# Films with (11-20) faces: locating a target electron affinity

The target is an electron affinity of 3.7 eV, within 0.1 eV, among 9 films with (11-20) faces. Each candidate is calculated in turn with RPBE, using GPAW. All structures were first relaxed with PBE. Each candidate's band gap, taken from earlier calculations, is shown in the following table.

| candidate | crystal structure | film | band gap (eV) |
|---|---|---|---|
| AlIn2AsP2(11-20) | P3m1 | 6.2 Å | 0.73 |
| SiGeSn2(11-20) | R3m | 6.5 Å, H-capped | 1.24 |
| ZnCdO2(11-20) | P3m1 | 6.9 Å | 0.97 |
| GaInN2(11-20) | – | 7 Å, Ga at the surface | 0.85 |
| Zn2SeS(11-20) | P3m1 | 5.9 Å | 2.55 |
| GaAlN2(11-20) | P3m1 | 4.8 Å | 1.58 |
| GaInAsN(11-20) | P3m1 | 7.4 Å | 0.31 |
| RbAsF6(11-20) | R-3 | 7.8 Å | 5.27 |
| ZnBeSe2(11-20) | P3m1 | 5.8 Å | 2.89 |

Earlier results for films with (11-20) faces show that those with a larger band gap mostly have a smaller electron affinity. This guides the choice among the candidates.

Starting with Zn2SeS(11-20) gives 3.4 eV.

The value is below the target. A candidate with a smaller band gap, GaAlN2(11-20) at 1.58 eV, gives 3.7 eV.

This is the crystal the search was looking for, found after two runs.